For B6PN5 (Cm) we set out to find the biaxial strain in the (001) plane at which its in-plane stress reaches −20.4 GPa, within 2.0 GPa, by calculation with GFN1-xTB in tblite. Our runs are restricted to -2.4, -1.2, +1.2 and +2.4 %, which means any answer must come from among these points.

At +2.4 %, the first calculation returned 16.2 GPa. The value obtained so far was too high, and since more stretching needs more tensile stress, the search moved to −1.2 %, which gave −9.2 GPa.

The last two runs, joined by a straight line, point to about −2.8 %. At −2.4 %, the nearest setting we could use, the calculation gave −19.4 GPa. That is close enough to the target of −20.4 GPa, and no further runs were needed.

All of the runs described above appear in the next table, listed in the sequence in which they were made.

| strain (%) | in-plane stress (GPa) |
|---|---|
| 2.4 | 16.2 |
| −1.2 | −9.2 |
| −2.4 | −19.4 |